The question is at which share of Se replaced by S the entropy at 298 K of CdSe (wurtzite) reaches 36.55 J/(K·mol of atoms), within 0.30 J/(K·mol of atoms). This can be answered with calculations using PET-OMAD-S in UPET 0.3.1. The set of settings is fixed at 25, 50, 75 and 100 %, and runs outside that set are not possible.

The first calculation is at 50 % and yields 40.09 J/(K·mol of atoms). Since the result is too high and a single run cannot tell the direction, I checked 25 % as well. The result there is 41.85 J/(K·mol of atoms).

The last step went the wrong way, so the next run is at 100 %, on the other side. It gives 36.64 J/(K·mol of atoms). That is within tolerance of the target, so the search stops here.

Below is a summary of the runs discussed so far, listed in the order they were done.

| share replaced (%) | entropy at 298 K (J/(K·mol of atoms)) |
|---|---|
| 50 | 40.09 |
| 25 | 41.85 |
| 100 | 36.64 |